We want to find the biaxial strain in the plane normal to [001] at which Ti2InB2 (P-6m2) has a pressure of -4.2 GPa, give or take 0.2 GPa. To get there, we run PBEsol in the unnamed plane-wave code. We can only run it at -2.73, -2.47, +1.35, +1.63 and +1.81 %, so those are the settings to pick from.

Our first run is at -2.47 %, and it comes out at 7.5 GPa. So far the result is too high. The physics helps here: stretching a crystal lowers the pressure in it. Following that, we pick +1.35 %, which comes out at -3.5 GPa. From a straight line through the last two runs, the target should be around +1.59 %. We run at +1.63 %, the nearest available setting, and get -4.1 GPa. That lands inside the tolerance around the target of -4.2 GPa, so we stop.